The band gap of SnSiO4 (Cmmm) should come to 1.337 eV, within 0.030 eV. I searched for the biaxial strain in the (001) plane that does this, using PBEsol in CP2K. We can only run it at -2, -1, 0, +1 and +2 %.

The starting point was 0 %, which gave 1.553 eV. The value was too high. With one point I didn't know the direction, so I tried +2 %. That gave 1.254 eV.

A straight line through the two latest results hits the target near +1.4 %. The nearest setting is +1 %, and there the result was 1.396 eV. No setting hits the target. +1 % and +2 % sit next to each other, and 1.337 eV falls between their results. Neither is close enough. The best is +1 % at 1.396 eV. Linear interpolation puts the target at about +1.4 %.